## The strain along [001] under uniaxial stress that gives PdPtSi2 (Pmc2_1) a chosen volume per atom

This entry records a search for the strain along [001] under uniaxial stress at which PdPtSi2 (Pmc2_1) attains a volume per atom of 14.840 Å³ to within 0.009 Å³, using PET-MAD-S 1.6 in UPET. Calculations for this entry are available only at -2, -1, 0, +1 and +2 %.

The first run, at 0 %, gives 14.937 Å³.

The value so far is too high, and since stretching a crystal usually gives it more volume, the next setting to try is −2 %, which gives 14.843 Å³. The value is close enough to the target of 14.840 Å³, which ends the search after two runs.